Using VASP with PBE+D3(BJ), we determined which biaxial strain in the (010) plane brings the strain normal to the plane of TaWMo2Se8 (Pmm2) to 0.5 %, allowing a deviation of 0.1 %. Runs are available at -2.4, -1.2, +1.2 and +2.4 % and at no other settings.

At -2.4 %, the calculated value is 1.0 %. The current value is too high. As a crystal that is stretched in a plane usually gets thinner across it, the appropriate next setting is -1.2 %, and this yields 0.5 %. This lies within the tolerance, and the search ends here.